Search over pressure for a target mean nearest-neighbour distance in Al2SeS (R3m)

At which pressure does the mean nearest-neighbour distance of Al2SeS (R3m) reach 2.3571 Å, within 0.0020 Å? Calculations with PBE+D3(BJ) in VASP answer this. Runs are possible only at 0, 1.5, 3 and 4.5 GPa.

Starting at 0 GPa yields 2.3818 Å. So far the result is too high. Because pressure usually brings the atoms closer together, the search turns to 3 GPa. The run there gives 2.3571 Å. The target of 2.3571 Å is met within the tolerance, and the search is complete after two runs.